This memo records a search for the strain along [1-100] under uniaxial stress at which AlBAs2 (R3m) has a volume per atom of 18.98 Å³, within 0.02 Å³, using PBE in GPAW. Runs are available only at the following settings: 0, +1.2, +2.4 and +3.6 %.

A first calculation at 0 % returns 18.70 Å³. Value so far: too low. Known behaviour: stretching a crystal usually gives it more volume. Next setting: +2.4 %, result 18.99 Å³. The target of 18.98 Å³ is met within tolerance, and the search stops here. For reference, interpolating between runs gives about +2.32 % for exactly 18.98 Å³.